**A search through crystals that contain nitrogen for a wanted estimated Vickers hardness**

The question in this part is which of 11 crystals that contain nitrogen has an estimated Vickers hardness of 13 GPa, within 1 GPa, where the estimated Vickers hardness is calculated for one candidate at a time with PET-OMat-S+D3(BJ) in UPET 0.3.1.

For each of the candidates, the mean nearest-neighbour distance had already been calculated previously, and the values are listed below.

```json
[
  {"candidate": "BN (wurtzite)", "mean nearest-neighbour distance (Å)": 1.558},
  {"candidate": "InN (zinc blende)", "mean nearest-neighbour distance (Å)": 2.172},
  {"candidate": "Si5GeN8 (I-4)", "mean nearest-neighbour distance (Å)": 1.748},
  {"candidate": "Al2GaP2N (P3m1)", "mean nearest-neighbour distance (Å)": 2.152},
  {"candidate": "In5As3N2 (C2)", "mean nearest-neighbour distance (Å)": 2.327},
  {"candidate": "Si3Ge3N8 (R-3m)", "mean nearest-neighbour distance (Å)": 1.886},
  {"candidate": "Si3N4 (I-43d)", "mean nearest-neighbour distance (Å)": 1.745},
  {"candidate": "Al3InN4 (P-43m)", "mean nearest-neighbour distance (Å)": 1.940},
  {"candidate": "AlGa2In3N6 (P3m1)", "mean nearest-neighbour distance (Å)": 1.998},
  {"candidate": "Al2Ga9InN12 (P31m)", "mean nearest-neighbour distance (Å)": 1.941},
  {"candidate": "AlGa3In2N6 (P31m)", "mean nearest-neighbour distance (Å)": 1.956}
]
```

Among crystals that contain nitrogen, previous results suggest that when the mean nearest-neighbour distance is larger, the estimated Vickers hardness is mostly lower, so this relation was used to select candidates. The first calculation was done for Al2Ga9InN12, and the result is 16 GPa. Because the last result is too high, AlGa3In2N6 was taken next, as its mean nearest-neighbour distance of 1.956 Å is larger, and the calculation gives 13 GPa. As this falls within the allowed deviation from 13 GPa, this crystal is the one that was sought, and the search stopped here.